Which of 12 lanthanum-doped crystals has a substitution energy of 1.38 eV, within 0.20 eV? We calculated the substitution energy with HSE06 in the unnamed code, one candidate at a time.

The distance to the site's neighbours of each candidate, known from earlier calculations, is listed in the following table.

```
candidate  crystal structure                      defect  mean distance to neighbours (Å)
SrPt2Si               P6_222  La-doped, cell of 36 atoms                            3.513
YC2                   I4/mmm  La-doped, cell of 24 atoms                            2.716
Ca3As2P                P-62m  La-doped, cell of 36 atoms                            3.005
SrSc2O4                 Cmcm  La-doped, cell of 42 atoms                            2.469
ScNbO4                  P2/c  La-doped, cell of 24 atoms                            2.379
MoN                   P6_3mc  La-doped, cell of 32 atoms                            2.390
HfNb3O6                  R-3  La-doped, cell of 40 atoms                            2.331
TiN                rock salt  La-doped, cell of 54 atoms                            2.329
Sc2O3                   C2/m  La-doped, cell of 30 atoms                            2.377
YN                 rock salt  La-doped, cell of 54 atoms                            2.523
YB4                   P4/mbm  La-doped, cell of 40 atoms                            2.845
Hf3N4                  I-43d  La-doped, cell of 28 atoms                            2.480
```

The choice of candidates was guided by earlier results for lanthanum-doped crystals, in which a larger distance to the site's neighbours mostly goes with a lower substitution energy.

The search started with La-doped YC2, whose substitution energy comes out as 0.42 eV. As the result falls short of the target, we turned to a crystal with a smaller distance to the site's neighbours, namely La-doped YN (2.523 Å), which yields 1.45 eV. This crystal thus satisfies the target of 1.38 eV within the tolerance and is the one sought.